### Finding a target ionisation energy among films that contain arsenic

Which of 9 films that contain arsenic has an ionisation energy of 1.8 eV, within 0.1 eV? The ionisation energy is calculated for one candidate at a time, with r2SCAN in the unnamed code. The following table gives the mean nearest-neighbour distance of the candidates, as obtained in earlier calculations.

```
candidate,crystal structure,film,mean nearest-neighbour distance (Å)
ZnSnAsP(010),Cc,4.1 Å,2.387
RuAs2(010),Pnnm,6.2 Å,2.391
In4AsP3(11-20),P3m1,4.2 Å,2.501
Ga3As2P(100),Imm2,3.9 Å,2.331
Ga2InAsP2(010),Imm2,12.0 Å,2.400
PtSbAs(001),P2_13,6.2 Å,2.500
Ta2AsP(11-20),P-6m2,6.6 Å,2.490
In2AgAsSe2(100),I-4m2,8.5 Å,2.585
Rb3As(0001),P6_3/mmc,16.3 Å,3.551
```

In earlier results for films that contain arsenic, the mean nearest-neighbour distance and the ionisation energy mostly move in opposite directions: a larger mean nearest-neighbour distance goes with a lower ionisation energy. This is used to select the next candidate.

1. The first candidate is Ga3As2P(100), and its ionisation energy comes out as 5.6 eV.
2. This is too high, so a crystal with a larger mean nearest-neighbour distance is chosen next: Rb3As(0001), with a mean nearest-neighbour distance of 3.551 Å. It gives 1.9 eV.

This crystal is therefore the one that was sought, and the search ends here.